The question was which of 9 crystals of space group R-3m would reach a volume per atom of 14.17 Å³, to within 0.60 Å³. To answer it, the volume per atom was calculated for one candidate after another with rev-vdW-DF2, using Quantum ESPRESSO. The mean atomic mass of each candidate was already known and is listed in the following table.

<table>
<tr><th>candidate</th><th>mean atomic mass (u)</th></tr>
<tr><td>SnPbI4</td><td>138.9</td></tr>
<tr><td>TaS2</td><td>81.7</td></tr>
<tr><td>SnP</td><td>74.8</td></tr>
<tr><td>PdCl2</td><td>59.1</td></tr>
<tr><td>SnPbCl4</td><td>78.0</td></tr>
<tr><td>SnTe</td><td>123.2</td></tr>
<tr><td>SnPbBr4</td><td>107.6</td></tr>
<tr><td>PbSb2Te4</td><td>137.3</td></tr>
<tr><td>BaPb2C2O6F2</td><td>54.6</td></tr>
</table>

Among crystals of space group R-3m, a higher mean atomic mass had mostly come with a larger volume per atom in earlier results, so this trend was followed when picking candidates.

The first candidate was TaS2, with a calculated volume per atom of 19.63 Å³. Because the result was too high, the search turned to a lower mean atomic mass. BaPb2C2O6F2, with a mean atomic mass of 54.6 u, gave 13.97 Å³. This matched the target of 14.17 Å³, and the search was stopped.